### Tuning the band gap of MoS2 (R3m) by number of layers

For MoS2 (R3m), we need the number of layers at which its band gap comes to 1.17 eV within 0.05 eV. We find it with LDA runs in VASP 6.6.1. Any run has to use one of 1, 2, 3 and 4 layers.

At 4 layers, the first result is 0.83 eV. Because the first run already sat at one end of the range and came out too low, the search can only move to one side. With 2 layers, the result is 1.18 eV. Since this falls within the tolerance, no further run is needed.